To find the strain along [001] under uniaxial stress that brings the density of TiIr3O8 (Cmmm) to 9.56 g/cm³ (tolerance 0.01 g/cm³), we ran a series of PBE calculations in CP2K. Only the settings -2, -1, 0, +1 and +2 % are accessible in the present set of runs.

At 0 %, the initial calculation yields 9.61 g/cm³. At this stage the result was too high. It is known that stretching a crystal usually lowers its density, so +2 % was chosen next, giving 9.56 g/cm³. No further settings were tried, as this value falls within the tolerance. The search thus required two runs.